Our target is a density of 6.06 g/cm³ for SnSe2 (CdI2 type), with a tolerance of 0.01 g/cm³. The quantity to vary is the biaxial strain in the (0001) plane. Calculations are done with PBE+D3(BJ) in VASP 6.6.1. Only the settings -1.5, -1, -0.5 and 0 % are available for the calculations.

Start with a run at 0 %. This gives 5.98 g/cm³. Physics helps here: stretching a crystal usually lowers its density. The current value is too low. So we move to -1 %. Its result is 6.04 g/cm³. A straight line through the last two runs reaches the target at about -1.33 %. The nearest available setting is -1.5 %. It gives 6.07 g/cm³. That is close enough to 6.06 g/cm³. No further run is needed.